Finding the pressure that gives NbCu2 (P6_422) a specified mean nearest-neighbour distance

This problem asks for the pressure that brings the mean nearest-neighbour distance of NbCu2 (P6_422) to 2.5653 Å, within 0.0010 Å. Each run is a PET-MAD-S 1.6 calculation in UPET 0.3.1. A run may be performed at each of the settings 0, 1.5, 3 and 4.5 GPa, but at no other setting.

The search begins at 0 GPa, where the result is 2.5742 Å. The current value is too high. It is known that pressure usually brings the atoms closer together, so the search continues with 1.5 GPa, which yields 2.5657 Å. The target is thus met within the tolerance, and the search concludes after two runs.